Among 10 crystals that contain gallium, one with a Young's modulus of 86.4 GPa to within 3.0 GPa is sought. Each candidate in turn is calculated with PET-MAD-S 1.6 in UPET. Previous calculations provide the formation energy for all candidates.

```
candidate           formation energy (eV/atom)
Ga7As6P (R3)                           -0.4520
Sc3Ga4InN8 (P1)                        -1.0120
Ga2InAs3 (I-4m2)                       -0.4051
GaIn5Sb3As3 (Pm)                       -0.2777
Ga2SnPbAs2P2 (Cm)                      -0.0467
Ga2In4As3P3 (Cm)                       -0.3863
Li2Ga4PtRh (R-3m)                      -0.6277
AlGaIn2Sb4 (I-42m)                     -0.2257
AlGa4P4N (Cm)                          -0.5169
Al2Ga2Sb3As (Fmm2)                     -0.3012
```

Previous results for crystals that contain gallium show formation energy and Young's modulus mostly moving in opposite directions, those with a higher formation energy having a lower Young's modulus. This guides the selection. The calculation for the first candidate, AlGa4P4N, yields 143.2 GPa. The value exceeds the target, so the search moves to a higher formation energy, taking AlGaIn2Sb4 (-0.2257 eV/atom). Its result is 59.4 GPa. A linear estimate from the last two results places the target near a formation energy of -0.3195 eV/atom. The closest remaining candidate is Al2Ga2Sb3As, at -0.3012 eV/atom, which yields 77.2 GPa. A straight line through the last two results puts the target at a formation energy of about -0.3402 eV/atom. Among the crystals left, Ga2In4As3P3 comes nearest, with -0.3863 eV/atom, and it gives 84.9 GPa. This crystal is therefore the one sought, and the search ends.